Search among films with (010) faces that contain nitrogen for a target band gap

Which of 9 films with (010) faces that contain nitrogen has a band gap of 1.0 eV, within 0.1 eV? The band gap is calculated with PBEsol in the unnamed code, one candidate at a time. Each candidate has a mean nearest-neighbour distance from earlier calculations. These are listed below.

| candidate | crystal structure | film | mean nearest-neighbour distance (Å) |
|---|---|---|---|
| SrTaNO2(010) | Pmc2_1 | 11.5 Å | 2.028 |
| TiNbCN(010) | C2/m | 4.6 Å | 2.094 |
| ZrTiNbN3(010) | Imm2 | 8.8 Å | 2.127 |
| AlAsN2O(010) | Cc | 8.7 Å | 1.728 |
| Nb4CN(010) | P2_1/m | 4.7 Å | 2.069 |
| CdGeN2(010) | Pna2_1 | 6.9 Å | 1.904 |
| Sc2GaInN4(010) | P2_1/m | 7.9 Å | 2.061 |
| Zr2HfN3(010) | Immm | 6.8 Å | 2.199 |
| YScN2(010) | C2/m | 5.0 Å | 2.152 |

Previous results on films with (010) faces that contain nitrogen indicate that the band gap is mostly smaller when the mean nearest-neighbour distance is larger. This trend directs the search.

Run 1: ZrTiNbN3(010), with a band gap of 0.0 eV.

Since the value is below the target, the search moves to a smaller mean nearest-neighbour distance. CdGeN2(010), at 1.904 Å, yields 1.1 eV.

With this result inside the tolerance, the crystal is identified and the search is complete after two runs.